At which biaxial strain in the (0001) plane does the electronic permittivity of BaSrTi2O6 (R3m) come to 6.29, within 0.02? We answer this with PBEsol runs in VASP. We can run the calculations only at -2, -1, 0, +1 and +2 %.

The run at 0 % gives 6.20.

That is too low, and one run does not show which way to go. A second run at +1 % gives 6.09.

Drawing a straight line through the last two points puts the target near -0.8 %. At -1 %, the nearest option, we obtain 6.28.

That is within the tolerance. The search takes three runs in total.